The aim is to find, among 15 crystals that contain boron, a crystal whose minimum optical phonon frequency is 436 cm⁻¹, to within 20 cm⁻¹. Candidates are calculated one after the other using PBE in Quantum ESPRESSO. Earlier calculations already give the bulk modulus for every candidate, as listed here.

```
candidate         bulk modulus (GPa)
Al2B3As5 (C2)                  97.39
B4P3N (P-43m)                 185.54
AlB2SbP2 (P3m1)               100.59
Al2B3PN4 (Imm2)               226.58
InBN2 (P-4m2)                 204.02
In3BP4 (P-43m)                 74.12
B2PN (P-4m2)                  220.48
AlB2PN2 (P3m1)                203.53
Al2BP2N (P3m1)                113.28
B4PN3 (P-43m)                 276.06
Al3BAs2P2 (Pmm2)               84.49
AlBN2 (P-4m2)                 256.10
BN (wurtzite)                 372.25
B2PN (R3m)                    213.01
BP (wurtzite)                 161.76
```

The choice here is guided by earlier results for crystals that contain boron, where a higher bulk modulus has mostly come with a higher minimum optical phonon frequency.

The search starts with B2PN (R3m), which gives 297 cm⁻¹.

Too low. Moving to a higher bulk modulus, the next choice is B4PN3 (276.06 GPa), which yields 481 cm⁻¹.

A straight line through the last two results puts the target at a bulk modulus of about 260.64 GPa. Of the candidates left, AlBN2 comes nearest, at 256.10 GPa, and gives 425 cm⁻¹.

This crystal is within the tolerance, and the search is complete.